Using MACE with MACE-MPA-0, I went through 10 crystals of space group P2_1 one at a time to find one with a density of 5.01 g/cm³, within 0.20 g/cm³. The mean atomic mass is already known for each candidate:

```
candidate  mean atomic mass (u)
ZrTiO4                     33.8
CoPdSi2                    55.4
MnCoSiGe                   53.6
VCoSi2                     41.5
Co3NiSi4                   43.5
CrAlFeSb                   64.1
CsPH2O4                    28.7
IrMoGe2                   108.4
Al2NiPt                    76.9
PdPtSiGe                  100.6
```

Among crystals of space group P2_1, a higher mean atomic mass has mostly gone with a higher density in earlier results, so the search uses that as a guide.

Candidate 1 is Co3NiSi4, with a density of 6.67 g/cm³.

The result is above the target, so the next candidate should have a lower mean atomic mass. ZrTiO4 has 33.8 u and comes out at 5.05 g/cm³.

This crystal fits the target of 5.01 g/cm³. The search ends here.